Search for the biaxial strain in the (001) plane that gives HfGeO4 (Cmmm) a target mean nearest-neighbour distance

At which biaxial strain in the (001) plane does the mean nearest-neighbour distance of HfGeO4 (Cmmm) come to 1.932 Å, within 0.002 Å? Calculations with LDA, run in VASP, are used to answer this. Runs can be performed at the following settings only: -1, 0, +1 and +2 %.

The search begins at −1 %, which gives 1.912 Å.

The value so far is too low. Since stretching a crystal usually moves its atoms apart, +1 % was run next. It gave 1.932 Å. With this, the target of 1.932 Å is matched within the tolerance. The search ends here.